In this part I wanted to find out at which pressure the volume per atom of ZrN (rock salt) reaches 12.010 Å³, within 0.020 Å³. To answer this I ran calculations with PBE in SIESTA. Only 0, 2, 4, 6 and 8 GPa could be used as settings in my runs.

The first calculation was at 0 GPa, and the result was 12.203 Å³. The value so far was too high. Since pressure lowers the volume per atom, I moved to 4 GPa, which gave 12.021 Å³. Because this result is within the tolerance of the target, I did not need any further runs.